**Films with (100) faces: selection of a crystal with a given work function**

The aim is to identify which of 13 films with (100) faces has a work function of 6.03 eV, within 0.05 eV. The work function is calculated for one candidate at a time with PBEsol in VASP.

For each candidate, the mean nearest-neighbour distance has been obtained in earlier calculations. These values are listed here.

| candidate | crystal structure | film | mean nearest-neighbour distance (Å) |
|---|---|---|---|
| Zr4ZnPt(100) | C2/m | 10.9 Å | 2.77 |
| Cr2SbAs(100) | Pmn2_1 | 7.3 Å | 2.49 |
| Fe2Ni3(100) | C2/m | 10.7 Å | 2.41 |
| CePt2Si2(100) | P4/nmm | 8.4 Å | 2.52 |
| NbAl2Ru(100) | I-4m2 | 7.9 Å | 2.58 |
| RuRe3(100) | Imm2 | 8.2 Å | 2.57 |
| CuSnO2(100) | I4mm | 5.8 Å | 1.98 |
| TiAl2Cu(100) | Pmn2_1 | 4.1 Å | 2.52 |
| NbVO4(100) | P-42_1m | 9.4 Å | 1.90 |
| Ti2V2CN(100) | C2/m | 10.2 Å | 1.99 |
| Pd2SiGe(100) | Pmn2_1 | 5.1 Å | 2.41 |
| CrO2(100) | P4_2/mnm | 6.6 Å | 1.82 |
| CoNiIrSi6(100) | I4mm | 5.7 Å | 2.29 |

In earlier results for films with (100) faces, the mean nearest-neighbour distance and the work function mostly move in opposite directions: a larger mean nearest-neighbour distance goes with a smaller work function. This trend is used in selecting the next candidate. The search begins with TiAl2Cu(100), giving 4.38 eV. As the last result is too low, CrO2(100), with a smaller mean nearest-neighbour distance (1.82 Å), was calculated next and gave 6.03 eV. The result lies within the tolerance, and the crystal is taken as the one that was looked for.